We look for a minimum direct gap of 2.99 eV, to within 0.20 eV, among 12 crystals that contain oxygen, calculating the candidates one by one with revPBE+D3(BJ) in VASP. All structures used here had first been relaxed with PBE. The table below lists the known mean atomic mass of each candidate.

| candidate | mean atomic mass (u) |
|---|---|
| KBa4P3O (I4/mcm) | 77 |
| KBa4Bi3O (I4/mcm) | 137 |
| NaLiAl2O4 (Pc) | 18 |
| SnO2 (Pbcn) | 50 |
| SiGeO4 (P2_12_12) | 27 |
| KBa4Sb3O (I4/mcm) | 108 |
| AlGaCu2O4 (P-3m1) | 36 |
| In2Cd3GeO8 (Cm) | 55 |
| MgCu2O4 (I4_1/a) | 31 |
| SnO2 (rutile) | 50 |
| SiO2 (Imma) | 20 |
| Sr4P2O (I4/mmm) | 61 |

For crystals that contain oxygen, earlier results suggest that the minimum direct gap is mostly smaller where the mean atomic mass is higher. We let this guide the search.

Our first choice is SiO2. Its minimum direct gap is 5.51 eV. To bring the result down, we choose Sr4P2O, whose mean atomic mass is higher at 61 u. The calculation gives 1.34 eV. The result is below the target, so we pick a crystal with a lower mean atomic mass. SiGeO4, at 27 u, gives 2.93 eV. So this is the crystal in question, and no further candidates need to be checked.